Using HSE06@PBE in GPAW 26.7.0, we searched for the thickness of a hydrogen-capped film with (11-20) faces at which the band gap of SiGe3 (R3m) equalled 2.08 eV within 0.06 eV. Before these calculations, the crystal structures had been relaxed with r2SCAN. The available settings were 4, 6, 7.9 and 9.9 Å, and no calculations were made between or beyond them.

At 7.9 Å, the first calculation gave 1.79 eV. The value was too low. Since one run could not tell us the direction, we tried 9.9 Å next and obtained 1.59 eV.

Since the last step had gone the wrong way, we tried 6 Å instead, which gave 2.11 eV. The value was within the tolerance of the target, which ended the search.